Which of 13 crystals that contain molybdenum has a formation energy of -0.36 eV/atom, within 0.04 eV/atom? Candidates are calculated one at a time with SevenNet-0 in SevenNet 0.13.0. From earlier calculations, the mean nearest-neighbour distance of each candidate is known. The values are given in the following table.

```
candidate   structure  mean nearest-neighbour distance (Å)
TiMoN          I4_1md                                2.077
Mo4N3          I4/mmm                                2.131
NbRe2Mo          C2/m                                2.731
FeMoB2         I4_1md                                2.011
MnMoCN          P-6m2                                2.105
TaCo2Mo          Pmmm                                2.607
CrW2MoN4         P3m1                                2.123
ZnMoN2          P-3m1                                2.106
TiCo2MoSi2     Pmc2_1                                2.376
FeMo3           Fm-3m                                2.692
ZrTaMo           Cmmm                                2.772
Pd5Pt3Mo4          C2                                2.722
RuW2MoC4         Pmm2                                2.175
```

For crystals that contain molybdenum, earlier results indicate that the formation energy is mostly higher when the mean nearest-neighbour distance is larger. This rule guided the next choice. The first calculation is for FeMoB2 and gives -0.48 eV/atom. The value is under the target. Next is Mo4N3, whose mean nearest-neighbour distance is larger, at 2.131 Å. The result is -0.35 eV/atom. With this result the search is complete: this crystal is the one required.